Question: which strain along the line at right angles to a shortest lattice vector under uniaxial stress gives InS (single layer) an electron affinity of 4.71 eV, to within 0.01 eV? Runs with Quantum ESPRESSO at the PBEsol level settle it. These calculations use structures relaxed with PBE. No setting other than -1.5, -0.75, 0, +0.75 and +1.5 % can be run.

First result: 4.76 eV, at 0 %. Since the value is too high and one run leaves the direction open, we test +1.5 % and get 4.82 eV. From a straight line through the last two runs, the estimate is -1.25 %. The run at -1.5 %, nearest to it, gives 4.71 eV. The result is within tolerance, which ends the search after three runs.